# Matching a wanted volume per atom within crystals of two elements

The aim here is to find, among 11 crystals of two elements, one with a volume per atom of 8.3 Å³ to within 0.8 Å³. Each candidate gets its own PBE calculation in the unnamed plane-wave code, one after the other. Below is the mean atomic mass for every candidate, known before the search starts.

| candidate | structure | mean atomic mass (u) |
|---|---|---|
| AlCu3 | Cu3Au type | 54.41 |
| InP | P4/mmm | 72.90 |
| TaSi3 | Fm-3m | 66.30 |
| Tl2Ge | Pn-3m | 160.46 |
| RuMo3 | Fm-3m | 97.23 |
| Lu3Au | Im-3m | 180.47 |
| HfGe3 | Cu3Au type | 99.09 |
| ScB4 | P6/mmm | 17.64 |
| B4C3 | P6_3/m | 11.32 |
| Zr4B | Im-3m | 75.14 |
| LiH | R-3m | 3.97 |

For crystals of two elements, past results suggest that a larger volume per atom usually comes with a higher mean atomic mass. We pick candidates with that in mind.

We began with AlCu3, whose volume per atom comes out at 12.5 Å³. That is too high, so we moved to a crystal with a lower mean atomic mass: ScB4, at 17.64 u. It gives 13.4 Å³. The rule of thumb did not hold for ScB4, whose result is further from the target. Other factors besides the mean atomic mass play a part, so we keep going. To bring the value down to the target, we chose a crystal with a lower mean atomic mass, namely LiH at 3.97 u. The result is 8.1 Å³. So this is the crystal we were looking for, and the search ends after three runs.